YSc4GaN6 (Cmmm): adjusting the biaxial strain in the (010) plane to match a given in-plane stress

The task: find the biaxial strain in the (010) plane at which YSc4GaN6 (Cmmm) has an in-plane stress of -3.627 GPa, give or take 0.600 GPa. Each trial is a PET-MAD-S 1.6 calculation run in UPET. The available settings are limited to -1.6, -0.8, +0.8 and +1.6 %.

Run one is at +1.6 % and yields 5.427 GPa. The current value is too high, and more stretching needs more tensile stress. Both together point to -0.8 % as the next setting. Running it gives -3.288 GPa. This is within the tolerance, so the search ends here.